Determination of the strain along [001] under uniaxial stress at which Ca4Bi2O (I4/mmm) attains a specified maximum zone-centre phonon frequency without LO shift

The strain along [001] under uniaxial stress at which the maximum zone-centre phonon frequency without LO shift of Ca4Bi2O (I4/mmm) reaches 324 cm⁻¹, within 1 cm⁻¹, is sought. It is determined by calculations with PBEsol in VASP 6.6.1. The available settings are restricted to -3, -1.5, 0, +1.5 and +3 %.

The search is begun at 0 %, where 318 cm⁻¹ is found.

Too low a value is obtained, and with one run alone the direction cannot be judged. A second run at -3 % gives 310 cm⁻¹.

Moving this way led away from the target, so the next run is made at +3 %, yielding 324 cm⁻¹.

The result agrees with the target, 324 cm⁻¹, to within the tolerance. The search is therefore stopped.